We search 10 crystals that contain selenium for a crystal whose minimum direct gap is 1.84 eV to within 0.05 eV. Each candidate is calculated separately with SCAN+rVV10, using VASP. The atomic positions and cell shapes had already been relaxed with r2SCAN, not with the method used for these calculations. For all candidates, the mean atomic mass is known in advance:

| candidate | mean atomic mass (u) |
|---|---|
| CuSeCN (P6_3mc) | 42.13 |
| AlCuSe2 (I-42d) | 62.12 |
| AlCuSeS (P-4) | 50.39 |
| TiZnCu2Se4 (I-42m) | 69.53 |
| BeAg2SnSe4 (I-4) | 82.42 |
| CdSn5Se6 (C2/m) | 98.32 |
| ZrZnCu2Se4 (I-42m) | 74.95 |
| GaCuSeS (P-4) | 61.08 |
| CuBSeS (P-4) | 46.35 |
| ZnCdSe2 (Pmn2_1) | 83.93 |

We can use a trend from earlier results for crystals that contain selenium: those with a higher mean atomic mass mostly show a smaller minimum direct gap.

The first candidate is AlCuSe2, and its minimum direct gap comes out as 1.42 eV.

Since the result is below the target, the next candidate should have a lower mean atomic mass. We choose AlCuSeS (50.39 u), which gives 1.86 eV.

This crystal meets the target within the tolerance, and no further candidates need to be checked.